### Finding a target density among crystals of two elements

We search among 9 crystals of two elements for one with a density of 6.59 g/cm³. A difference of 0.20 g/cm³ is allowed. Each candidate is calculated in turn with MACE-MPA-0 in MACE.

The table gives the known mean atomic mass of each candidate.

```
candidate    structure  mean atomic mass (u)
CoCu             P-6m2                 61.24
TiNb3            Fm-3m                 81.65
FeSi             P2_13                 41.97
TiCo         CsCl type                 53.40
AgRu           WC type                104.47
YNi2       cubic Laves                 68.76
Fe5Pt3           Im-3m                108.06
KSb2              C2/m                 94.21
Ni7Cu            Fm-3m                 59.30
```

Among crystals of two elements, a higher mean atomic mass mostly goes with a higher density. Earlier results show this. It guides our choice.

1. First we calculate CoCu. Its density is 8.85 g/cm³.
2. This lies above the target. So we move to a lower mean atomic mass. FeSi has 41.97 u and gives 6.49 g/cm³.

It is within the tolerance, so the search ends with this crystal.